Choice of pressure for a required lattice parameter a in Ta2SiGe (Pmmm)

The lattice parameter a of Ta2SiGe (Pmmm) depends on the pressure. Target: 3.5450 Å, tolerance 0.0020 Å. Each run is a PBE calculation in VASP 6.6.1. The run grid is fixed at 0, 1.5, 3 and 6 GPa. Points between these settings cannot be run.

We begin at 0 GPa and get 3.5778 Å. The last result was too high. The next step follows because pressure usually shortens the lattice parameters. It is 3 GPa, which gives 3.5615 Å. A linear estimate puts the target near 6.0 GPa. The run at 6 GPa, the nearest available, gives 3.5460 Å. This falls within the tolerance, and the search is done.